The target is an in-plane stress of 0.99 GPa for WMoTe2S2 (P-6m2), within 0.09 GPa, and the setting to find is the biaxial strain in the (10-10) plane. The runs used rev-vdW-DF2 in VASP 6.6.1. Settings other than -1, -0.5, +0.5 and +1 % cannot be run.

I started at -1 %, which gives -0.91 GPa.
The value so far is too low. Since more stretching needs more tensile stress, the next run was +0.5 %, which gave 0.43 GPa.
Drawing a straight line through the last two results puts the target near +1.13 %. I ran the nearest setting, +1 %, and got 0.97 GPa.
This meets the target of 0.99 GPa within the tolerance, and the search stops after three runs.

The runs above, in the order they were done:

| strain (%) | in-plane stress (GPa) |
|---|---|
| -1 | -0.91 |
| 0.5 | 0.43 |
| 1 | 0.97 |